Searching crystals that contain gallium for a target shear modulus

The question here is which of 15 crystals that contain gallium has a shear modulus of 40.44 GPa, within 3.00 GPa. We calculate the shear modulus one candidate at a time, with PET-MAD-S 1.6 in UPET.

For reference, the candidates and their volumes per atom from earlier calculations are:

| candidate | volume per atom (Å³) |
|---|---|
| Ga4P3N (R3m) | 17.909 |
| Ga2Mo (P6_3/mmc) | 16.477 |
| AlGaSbAs (I2_12_12_1) | 25.855 |
| GaB3P2N2 (Amm2) | 10.414 |
| GaB6Sb2As5 (R3m) | 16.155 |
| ScGa2In3N6 (Cm) | 13.915 |
| AlGaIn6N8 (Pm) | 14.281 |
| Ga2In3As2P3 (Cm) | 24.395 |
| AlGa2As2P (I-4m2) | 21.967 |
| GaBiN2 (P4/mmm) | 13.584 |
| ScTi4TaGa8 (C2/m) | 16.292 |
| KGaF4 (I-4m2) | 15.697 |
| Th3Al2GaRh3 (Amm2) | 20.530 |
| Al3Ga5P4N4 (P1) | 15.133 |
| Ga2InBi2P (I-4m2) | 29.697 |

Among crystals that contain gallium, a larger volume per atom has mostly gone with a lower shear modulus in earlier results, and the search uses this to choose candidates. Our first calculation is for Al3Ga5P4N4, with a result of 72.70 GPa. That is too high, so we move to a crystal with a larger volume per atom: AlGa2As2P, at 21.967 Å³. It gives 42.47 GPa. The result lies within the tolerance, which makes this crystal the answer.